The aim is to find which of 11 crystals of space group Cm has a formation energy of -0.1615 eV/atom, to within 0.0300 eV/atom. The formation energy is calculated for one candidate at a time with PET-OMat-S+D3(BJ) in UPET 0.3.1. The candidates, with their previously known mean atomic masses, are these:

```
candidate    mean atomic mass (u)
Pt2Sn2SeS7                   77.6
Al2TeSe                      65.1
NbBr2Cl2                     64.7
Bi2Sb4Te8Se                 133.7
Sb4Te3S3                     96.6
In2BiSbTe6                  132.6
AlGa3In2N6                   45.8
Mg4Te3S                      64.0
Ga3TlGe4Te4                 101.2
GaIn4AsP4                    72.8
Sn4Se7S                      88.3
```

Earlier results for crystals of space group Cm show that those with a higher mean atomic mass mostly have a higher formation energy, and this guides the choice of candidates. First to be calculated is AlGa3In2N6, with a formation energy of -0.5277 eV/atom. Since the result is below the target, GaIn4AsP4 is chosen next for its higher mean atomic mass of 72.8 u. Its result is -0.2102 eV/atom. Drawing a straight line through the two latest results gives a mean atomic mass of about 76.9 u. Pt2Sn2SeS7, with 77.6 u, is the nearest of those remaining and gives -0.4997 eV/atom. Pt2Sn2SeS7 does not follow the expected trend: its result is further from the target. The mean atomic mass alone is therefore not a reliable guide, and the search carries on. With the value below the target, a candidate with a higher mean atomic mass is needed, and Ga3TlGe4Te4 (101.2 u) gives -0.1494 eV/atom. This crystal is therefore the one being looked for.